This section identifies which of 8 crystals that contain potassium reaches a band gap of 2.141 eV to within 0.080 eV. Each candidate is calculated in turn with PBE+U in VASP 6.6.1. The calculations start from structures previously relaxed with PBE.

The mean atomic mass, known beforehand for all candidates, is given in the table below.

```
candidate,structure,mean atomic mass (u)
KFeTe2,C2/c,88
Rb3KNiHgO4,Amm2,62
K6MnCl8,Fm-3m,38
Rb3KHg2O4,Amm2,76
RbKNiO2,Cmcm,43
Rb3KNi2O4,Amm2,48
KNiF3,cubic perovskite,31
RbK3Ni2O4,Amm2,38
```

The choice of candidates follows a trend from earlier results for crystals that contain potassium: a higher mean atomic mass mostly comes with a smaller band gap. For KFeTe2, the first candidate, the band gap comes out as 0.546 eV. To raise the result, we select Rb3KNiHgO4, with a lower mean atomic mass of 62 u. Its value is 2.244 eV. This is above the target, so a crystal with a higher mean atomic mass is next: Rb3KHg2O4, with 76 u. It gives 2.092 eV. This matches the target of 2.141 eV, so the search ends with this crystal.